Among films that contain tin: a crystal with a target ionisation energy

The search is among 11 films that contain tin. The target is an ionisation energy of 4.93 eV, within 0.10 eV. Calculations are made singly, with r2SCAN in the unnamed plane-wave code. Before these calculations, the structures had been relaxed with PBEsol. The band gap of each candidate is known from earlier calculations. The values are listed below.

| candidate | crystal structure | film | band gap (eV) |
|---|---|---|---|
| SiGeSn2(11-20) | R3m | 6.4 Å, H-capped | 1.33 |
| Sn2Pb3Te4Se(100) | I4mm | 8.9 Å | 0.64 |
| Sn3N4(0001) | P6_3/m | 3.4 Å | 1.52 |
| Sn3Te2Se(10-10) | P-3m1 | 7.6 Å | 0.61 |
| MgSnAs2(11-20) | R3m | 4.3 Å | 1.53 |
| CdSnSb2(11-20) | R3m | 4.6 Å | 0.86 |
| SnPb4Se5(11-20) | R-3m | 4.3 Å | 1.62 |
| Si3GeSnC3(11-20) | R3m | 6.7 Å | 0.40 |
| Sn3Te2S(10-10) | P-3m1 | 7.5 Å | 0.67 |
| CdSnO3(11-20) | R-3 | 8.2 Å | 1.71 |
| SnO2(010) | Pbca | 14.5 Å | 2.00 |

Earlier results for films that contain tin show that those with a larger band gap mostly have a higher ionisation energy. This is used to guide the choice.

First, Si3GeSnC3(11-20) is calculated. The result is 4.71 eV. This is too low. So a crystal with a larger band gap is taken next: Sn3Te2Se(10-10), with 0.61 eV. It gives 4.98 eV. This crystal meets the requirement. The search is finished after two runs.